# Searching among crystals of space group R-3m that contain nitrogen for a wanted band gap

Calculations with PBEsol in GPAW 26.7.0 are used to identify which of 10 crystals of space group R-3m that contain nitrogen reaches a band gap of 1.42 eV, within 0.09 eV, by taking the candidates one at a time. The following table gives the known mean atomic mass of each candidate.

```
candidate	mean atomic mass (u)
Sn2NO	67
Hf3Si3N8	52
Hf3Ge3N8	62
Al3InN4	31
ScAl2InN4	34
Si5GeN8	23
Hf3Sn3N8	72
ZrCdN2	58
Y2PN	56
Hf4CN3	96
```

Since earlier results for crystals of space group R-3m that contain nitrogen show that a higher mean atomic mass mostly goes with a smaller band gap, the mean atomic mass of each candidate serves as a guide in choosing which one to try.

Our first calculation is for Si5GeN8, and it returns a band gap of 2.35 eV.

Because the last value is too high, the next candidate should have a higher mean atomic mass. ScAl2InN4, at 34 u, is chosen and yields 1.46 eV.

This crystal is therefore the one the search was looking for.